The aim is a lattice parameter c of 11.0724 Å for Zr2N2O (I4/mmm), within 0.0030 Å, and the pressure needed for it is determined by calculation (PET-MAD-S 1.6, UPET). Runs are possible at 0, 1.5, 3 and 4.5 GPa and at no other settings.

A first run was made at 0 GPa, giving 11.0940 Å. Because pressure usually shortens the lattice parameters, a value that is too high indicates on which side the next setting should lie. The run is therefore made with 3 GPa. It gives 11.0528 Å. A linear estimate from the last two runs places the target near 1.6 GPa. The closest available setting is 1.5 GPa, where 11.0726 Å was obtained. The value is accepted, since it falls within the tolerance of the target. The search ends after three runs.